The aim is to find the isotropic strain at which BeSe (zinc blende) attains a volume per atom of 17.98 Å³ (tolerance 0.10 Å³). Calculations with LDA in the unnamed plane-wave code are used to answer this. Calculations are available only at the following settings: -3, -2, -0.5, 0, +0.5, +1, +1.5, +2, +2.5 and +3 %.

The run at -2 % returns 15.44 Å³. At this stage the result is too low. It is known that a stretched lattice has more volume per atom. The search therefore moves to +0.5 %, where the value is 16.65 Å³. A straight line through the last two runs reaches the target at about +3.25 %. The nearest available setting, +3 %, gives 17.92 Å³. This meets the target within the tolerance. The search concludes after three runs.